To find the biaxial strain in the (001) plane at which Ag3Sn (Pmmn) has a density of 10.020 g/cm³ (within 0.010 g/cm³), I ran a series of PBEsol calculations in VASP. Runs are possible at -1.6, -0.8, 0, +0.8 and +1.6 % and at no other settings.

At 0 %, the calculation gives 10.111 g/cm³. Because stretching a crystal usually lowers its density, and the current value is too high, the appropriate next step is +0.8 %. The run there gives 10.026 g/cm³. That is close enough to the target of 10.020 g/cm³, and the search concludes after two runs.